Which biaxial strain in the (001) plane gives MnFe2 (C2/m) a volume per atom of 10.2 Å³? We accept results within 0.1 Å³. The calculations use VASP with PBEsol. The available settings are -0.75, 0, +0.75 and +1.5 %. Runs at any other setting are not possible.

We begin with 0 % and obtain 10.4 Å³.

The last run gives a value that is too high. The next setting follows from the fact that stretching a crystal usually gives it more volume. It is −0.75 %, and it gives 10.2 Å³.

The result lies within the tolerance of the target value. We stop.